At which biaxial strain in the (0001) plane does the strain normal to the plane of MgZnO2 (R-3m) come to 2.049 %, within 0.200 %? Calculations with CHGNet 0.3.0 in the chgnet package answer the question. A run is possible at -2.4, -1.2, +1.2 and +2.4 %, and at no setting in between or beyond.

Starting at −1.2 %, the calculation gives 0.968 %. So far the result is too low. Because a crystal that is stretched in a plane usually gets thinner across it, the next run uses −2.4 % and obtains 1.957 %. That matches the target of 2.049 % within the tolerance, and the search ends after two runs.